**Finding the share of As replaced by P that gives Ga3In3SbAs5 (Pm) a wanted lattice parameter c**

This entry determines, by PET-OMat-S calculations in UPET, the share of As replaced by P at which Ga3In3SbAs5 (Pm) attains a lattice parameter c of 10.35 Å within 0.03 Å. For this question I am restricted to runs at 0, 20, 60, 80 and 100 %.

A first calculation at 0 % yields 10.47 Å. I began at an extreme setting, and the value came out too high. That leaves the settings on a single side, and of these I take 60 % next. The result is 10.24 Å. A straight line through the last two runs reaches the target at about 31 %. The nearest setting available is 20 %, which gives 10.41 Å. Since the settings 20 % and 60 % are adjacent and bracket 10.35 Å without either coming within the tolerance, no setting satisfies the target. I take 20 %, with 10.41 Å, as the closest result. Linear interpolation between the two suggests about 34 %.